**Matching a required ionisation energy across films that contain strontium**

Which of the 11 films that contain strontium has an ionisation energy of 6.453 eV, within 0.100 eV? To answer this, candidates were calculated one after another with PBE in CP2K. The table below gives the band gap of every candidate as known from previous calculations.

\begin{tabular}{lrrr}
\hline
candidate & crystal structure & film & band gap (eV) \\
\hline
SrMoGeO6(11-20) & P312 & 10.3 Å & 2.104 \\
Sr2BrCl3(010) & – & 13 Å, Br at the surface & 4.434 \\
Sr2Ca2H7Cl(010) & – & 14 Å, Cl at the surface & 3.226 \\
SrI2(001) & Pnma & 4.3 Å & 3.506 \\
SrZrO3(100) & Pnma & 8.8 Å & 3.592 \\
SrCuP(11-20) & P6\_3/mmc & 6.2 Å & 0.372 \\
SrTiO3(100) & I4/mcm & 5.5 Å & 3.028 \\
Sr2Cl3F(010) & – & 13 Å, F at the surface & 5.010 \\
SrO(001) & rock salt & 7.8 Å & 2.495 \\
SrBrF(100) & P4/nmm & 8.3 Å & 4.280 \\
SrCa2H2F4(110) & – & 10 Å, H at the surface & 4.662 \\
\hline
\end{tabular}

In previous work on films that contain strontium, crystals with a larger band gap were found for the most part to have a higher ionisation energy. This observation informed the order in which candidates were examined. Sr2Ca2H7Cl(010) was calculated first, with an ionisation energy of 5.711 eV. The result lies below the target. The next candidate, SrBrF(100), has a larger band gap (4.280 eV) and gave 6.160 eV. A straight line through the last two results places the target at a band gap of about 4.968 eV. Of the remaining candidates, Sr2Cl3F(010) (5.010 eV) comes closest, and it gave 6.488 eV. This crystal thus satisfies the target of 6.453 eV and concludes the search.